Search over pressure for a prescribed lattice parameter a of Ag (R-3m)

This section describes a search for the pressure at which the calculated lattice parameter a of Ag (R-3m) equals 2.832 Å within 0.003 Å. All runs used EAM as implemented in LAMMPS. Runs are available at 0, 2, 4 and 8 GPa and at no other settings.

The first run, at 0 GPa, gives 2.895 Å. The value obtained so far is too high. Since pressure usually shortens the lattice parameters, the next run was made at 4 GPa, which gives 2.861 Å. From the last two runs, a linear estimate puts the target at approximately 7.4 GPa. At 8 GPa, the closest available setting, the value is 2.831 Å. With the target of 2.832 Å now matched within the tolerance, the search ends after three runs.

The following table gives every run mentioned above, in the sequence in which the runs were carried out.

\begin{tabular}{lr}
\hline
pressure (GPa) & a (Å) \\
\hline
0 & 2.895 \\
4 & 2.861 \\
8 & 2.831 \\
\hline
\end{tabular}